This section seeks the biaxial strain in the (001) plane at which TiSi2O6 (C2) attains a minimum direct gap of 4.665 eV, to within 0.006 eV, using r2SCAN as implemented in VASP. Structural relaxation had been performed earlier with PBE, and the resulting crystal structures were used as they were. Calculations are available only at -1.5, -0.75, 0, +0.75 and +1.5 %, so the answer can be given only in terms of these settings.

The search begins at 0 %, where the calculation yields 4.636 eV. Since the result is too low and the direction of change is not yet known, a second run is carried out at -1.5 %, which yields 4.691 eV. A linear estimate from the two latest runs gives about -0.79 % for the target, and the nearest available setting, -0.75 %, produces 4.665 eV. Since this agrees with the target of 4.665 eV within the tolerance, no further runs are needed.